The question is which of 12 crystals of space group C2/m that contain tin reaches a mean nearest-neighbour distance of 2.663 Å, to within 0.020 Å. Each candidate is calculated in turn using r2SCAN+rVV10 in the unnamed plane-wave code. The candidates and their known mean atomic masses are listed in the table.

| candidate | mean atomic mass (u) |
|---|---|
| PtSnS4 | 74 |
| PtSnSe2S2 | 89 |
| HfSn3O8 | 55 |
| Pt2Sn3S10 | 71 |
| GeSnBi4Te8 | 146 |
| TiNb2SnSe4S4 | 66 |
| FeRu5Sn6 | 106 |
| SiGeSn | 73 |
| SnBiSbTe4 | 137 |
| Hf3SnSe2S6 | 84 |
| VSnSe4 | 81 |
| HfSnSeS3 | 79 |

Among crystals of space group C2/m that contain tin, a higher mean atomic mass has mostly come with a larger mean nearest-neighbour distance in earlier results. The search used this to decide which candidate to try. Starting with HfSn3O8, the calculated mean nearest-neighbour distance is 2.054 Å. The value lies below the target. The next candidate, SnBiSbTe4, has a higher mean atomic mass of 137 u and gives 3.075 Å. The last two results give a linear estimate of about 104 u for the mean atomic mass. Among the candidates left, FeRu5Sn6 is closest with 106 u, and its result is 2.657 Å. The result matches the target of 2.663 Å within the tolerance, so this crystal is the one sought.